# Search of films with (010) faces that contain oxygen for a wanted ionisation energy

It was to be found which of 10 films with (010) faces that contain oxygen reaches an ionisation energy of 6.364 eV, within 0.080 eV. For this, the candidates were calculated one at a time with PBE, using VASP 6.6.1.

The mean nearest-neighbour distance of each candidate is known from earlier calculations and is listed below.

```
candidate,crystal structure,film,mean nearest-neighbour distance (Å)
MgZn2CdO4(010),Cm,6.8 Å,1.9608
Li2TaNbO6(010),Amm2,13.3 Å,1.8982
YNbO4(010),C2/c,5.5 Å,1.9178
MgZnO2(010),Pmc2_1,11.4 Å,1.9403
La2S2O(010),Pnma,4.1 Å,2.4879
HfO2(010),Pca2_1,10.1 Å,2.0573
Ba2TaBiO6(010),C2/m,12.2 Å,2.1427
ZnCdO2(010),Pmc2_1,18.2 Å,2.0410
ZrO2(010),P2_1/c,10.5 Å,2.0473
TiO2(010),Pbcn,8.4 Å,1.8471
```

Earlier results for films with (010) faces that contain oxygen show that those with a larger mean nearest-neighbour distance mostly have a lower ionisation energy, and this was used to guide the choice of candidates. The search was started with Ba2TaBiO6(010), which gave 5.192 eV. Too low a result was obtained, and the next candidate, MgZn2CdO4(010), was picked for its smaller mean nearest-neighbour distance of 1.9608 Å. Its result is 5.853 eV. To bring the result up, Li2TaNbO6(010) was taken next, as its mean nearest-neighbour distance of 1.8982 Å is smaller. It gave 7.622 eV. From a straight line through the last two results, a mean nearest-neighbour distance of about 1.9427 Å would be needed. MgZnO2(010), with 1.9403 Å, is the closest of those left and gave 6.317 eV. With this value the target of 6.364 eV is reached within the tolerance, and this crystal was taken as the answer after four runs.